Which of 8 crystals of space group Pmmn has a volume per atom of 20.86 Å³, within 0.50 Å³? The volume per atom is calculated with PBEsol in VASP, one candidate at a time.

The mean atomic mass of each candidate, known beforehand, is listed here.

| candidate | mean atomic mass (u) |
|---|---|
| TiClO | 33.1 |
| TiIN | 62.9 |
| NiSi | 43.4 |
| CuTe | 95.6 |
| HF | 10.0 |
| TiNF | 27.0 |
| RuB2 | 40.9 |
| TiNCl | 32.4 |

Within crystals of space group Pmmn, earlier results link a higher mean atomic mass to a larger volume per atom in most cases. Candidates are chosen with this in mind.

The search begins with HF, which gives 8.17 Å³. Too low. Next is TiIN, whose mean atomic mass is higher at 62.9 u. Result: 20.69 Å³. This crystal fits the requirement within the tolerance, which completes the search after two runs.